In this example we have 9 crystals of four elements and want to find one whose effective hole mass is 1.05 mₑ, within 0.03 mₑ. The effective hole mass is calculated for one candidate at a time, using PBE+D3(BJ) in VASP 6.6.1. The table below lists the minimum direct gap of all candidates, taken from calculations done earlier.

\begin{tabular}{lr}
\hline
candidate & minimum direct gap (eV) \\
\hline
Ga7InSe4S4 (Cm) & 1.07 \\
Bi2Sb2Te5S (Pm) & 0.37 \\
Hf2Sn2SeS7 (P3m1) & 1.09 \\
MgCdSn2O4 (Pm) & 1.18 \\
LiSe2ClO2 (Imm2) & 0.83 \\
ScCuI3Br (Cm) & 0.47 \\
Ga3InSe2S2 (Pm) & 0.98 \\
W3MoTe2Se6 (Pm) & 0.94 \\
SiGe5AsP5 (Cm) & 0.41 \\
\hline
\end{tabular}

Earlier results for crystals of four elements show that those with a larger minimum direct gap mostly have a larger effective hole mass as well, and we can use this to guide our choice. To get started, we calculate Ga3InSe2S2 and obtain 0.27 mₑ. This is too low, so we next try a crystal with a larger minimum direct gap: MgCdSn2O4, whose minimum direct gap is 1.18 eV. It gives 1.17 mₑ. Estimate by straight line: minimum direct gap ≈ 1.15 eV. Next Hf2Sn2SeS7 (1.09 eV): 0.54 mₑ. This is where the search finishes, and it finishes without finding the crystal we wanted. From what we have learned so far, and following the rule behind the search, its minimum direct gap ought to fall between 1.09 eV and 1.18 eV. None of the remaining candidates has a minimum direct gap in that interval, so no further runs are needed. For reference, the best result came from MgCdSn2O4, at 1.17 mₑ.